## Finding the strain along [100] under uniaxial stress that gives CoNi2Pd (C2/m) a wanted volume per atom

Calculations with EAM in LAMMPS are used to determine the strain along [100] under uniaxial stress at which the volume per atom of CoNi2Pd (C2/m) comes to 12.24 Å³, within a tolerance of 0.01 Å³. The calculations, however, can only be carried out at -1, 0, +1 and +2 %, and at no other settings.

A first calculation at 0 % returns 12.13 Å³.

The result up to this point is too low. It is known that stretching a crystal usually gives it more volume, so the setting has to be shifted accordingly, and with +2 % the calculation gives 12.23 Å³.

That is within the tolerance around the target of 12.24 Å³, which brings the search to an end.